**Tuning LuYAl2O6 (P4/mmm) to a wanted lattice parameter a by varying the pressure**

We want the pressure at which LuYAl2O6 (P4/mmm) has a lattice parameter a of 3.6017 Å, give or take 0.0040 Å. The runs below use MACE-MPA-0 in MACE. For this one, runs can be done at 0, 4, 8 and 16 GPa and nowhere in between.

The run at 0 GPa is the starting point, and it yields 3.6836 Å. The value so far is too high. Since pressure usually shortens the lattice parameters, the next setting to try is 8 GPa, and that gives 3.6387 Å. Fitting a straight line to the last two runs suggests 14.6 GPa. The closest setting on offer is 16 GPa, and the result is 3.6020 Å. The result is within the tolerance around the target, which ends the search after three runs.

To keep things easy to follow, all runs are collected below in the order they were done.

```
pressure (GPa),a (Å)
0,3.6836
8,3.6387
16,3.6020
```